## Candidate search for a given minimum direct gap among crystals of space group P-3m1

9 crystals of space group P-3m1 are candidates. Goal: minimum direct gap 2.5 eV within 0.1 eV. The minimum direct gap of each is computed in turn with PBEsol in CP2K. Structures: relaxed with r2SCAN prior to these calculations.

Known mean atomic mass for all candidates:

```
candidate   mean atomic mass (u)
Zr2HfO6                       51
K2GeF6                        29
La2O3                         65
Ca3HfTi2O9                    36
MgHfIn2O6                     53
LaScAl2O6                     33
Sr3HfTi2O9                    45
K2BaMgP2O8                    31
Ba3HfTi2O9                    55
```

Guide for the choice: in earlier results on crystals of space group P-3m1, those with a higher mean atomic mass mostly had a smaller minimum direct gap. First candidate: K2GeF6. Its minimum direct gap is 6.2 eV. Above target. Ba3HfTi2O9, whose mean atomic mass is higher at 55 u, gives 2.3 eV. From a straight line through the last two points, the target corresponds to a mean atomic mass of about 54 u. MgHfIn2O6, at 53 u, comes nearest among those left and yields 1.4 eV. The result for MgHfIn2O6 moved away from the target, against the rule of thumb. Mean atomic mass is not all that counts. The search continues. A lower mean atomic mass is needed after this low result, and Sr3HfTi2O9, at 45 u, is calculated next, giving 2.4 eV. Sr3HfTi2O9 meets the target of 2.5 eV with 2.4 eV, after four runs.